Selection by mean nearest-neighbour distance within a set of crystals that contain aluminium

The goal is to find, among 13 crystals that contain aluminium, a crystal with a mean nearest-neighbour distance of 2.719 Å. A deviation of 0.030 Å is accepted. The mean nearest-neighbour distance of each candidate is computed separately with PBE+D3(BJ) in GPAW 26.7.0. For every candidate, the mean atomic mass is known in advance. It is listed below.

| candidate | mean atomic mass (u) |
|---|---|
| GaAlP2 (P3m1) | 39.7 |
| AlGaSbAs (P3m1) | 73.3 |
| AlGaBi2 (P-4m2) | 128.7 |
| AlBiS3 (P3m1) | 66.4 |
| AlGaS3 (Pmn2_1) | 38.6 |
| Al2Te3 (P-3m1) | 87.4 |
| AlGaIn2Se3S (P3m1) | 74.4 |
| VAlSe4 (P2/m) | 65.6 |
| Al2In2Se3S (P3m1) | 69.1 |
| Al2AsP (P3m1) | 40.0 |
| AlGaTeSe (Pm) | 75.8 |
| AlB3P4 (Pmm2) | 22.9 |
| Al2GaN3 (P3m1) | 27.6 |

The choice of candidates follows a trend seen in earlier results for crystals that contain aluminium. In these, a higher mean atomic mass usually comes with a larger mean nearest-neighbour distance.

We start with AlGaSbAs. The calculation gives 2.519 Å. The value is below the target. The next candidate needs a higher mean atomic mass. Al2Te3 has 87.4 u and gives 2.739 Å. The tolerance is met by this crystal. The search took two runs in total.